Out of 13 crystals of 5 elements, we wanted the one whose effective electron mass is 0.34 mₑ, give or take 0.02 mₑ. Each candidate was calculated in turn with RPBE, using GPAW. For the crystal structures, a relaxation with another method, PBEsol, was done first. Earlier calculations give the band gap for every candidate, listed here:

| candidate | structure | band gap (eV) |
|---|---|---|
| AlGa2In3As3P3 | Cm | 0.4 |
| Mg4Hf2SiGeN8 | P1 | 2.8 |
| Al2GaIn3As3P3 | Cm | 0.7 |
| Al5Ga2InSb2As6 | Pm | 0.7 |
| ScAlGa4In2Se12 | P1 | 0.7 |
| Zn2CdHgTe2Se2 | Pm | 0.4 |
| Ge2Pb4TeSe4S | Amm2 | 0.6 |
| KCaZrTaO6 | F-43m | 2.8 |
| ScAlGa2In2N6 | Cm | 1.4 |
| Cd2Ag2AsPO8 | Amm2 | 0.6 |
| Mg2Pb4TeSe4S | Amm2 | 0.7 |
| KCaZrBiO6 | F-43m | 1.8 |
| KCaZrNbO6 | F-43m | 2.5 |

A helpful pattern from earlier work on crystals of 5 elements is that those with a larger band gap mostly have a larger effective electron mass. We can use that to decide which candidate to try.

The first candidate is KCaZrTaO6, and its effective electron mass comes out at 0.48 mₑ. The result is above the target. I therefore moved to a crystal with a smaller band gap, namely KCaZrNbO6 (2.5 eV), which gives 0.49 mₑ. The rule of thumb did not hold for KCaZrNbO6, whose value moved away from the target. The band gap is only part of the picture, and the search goes on. Since the result is too high, the next candidate should have a smaller band gap. We take KCaZrBiO6 (1.8 eV) and get 0.35 mₑ. KCaZrBiO6 meets the target with 0.35 mₑ, after three runs.